My question here is simple: what biaxial strain in the (0001) plane brings the mean nearest-neighbour distance of NiPSe3 (R-3) to 2.2900 Å, give or take 0.0010 Å? To find out, I ran rev-vdW-DF2 calculations in VASP. I could only run the calculations at -1.5, -0.75, 0, +0.75 and +1.5 %, so the answer has to come from those settings.

My first run, at 0 %, gives 2.2954 Å. So far the value was too high. It is well established that stretching a crystal usually moves its atoms apart, so the next setting to try was -0.75 %, and it gave 2.2899 Å.

That is close enough to the target of 2.2900 Å, so the search ends after two runs. Between the runs, an interpolation puts the exact value of 2.2900 Å at roughly -0.736 %.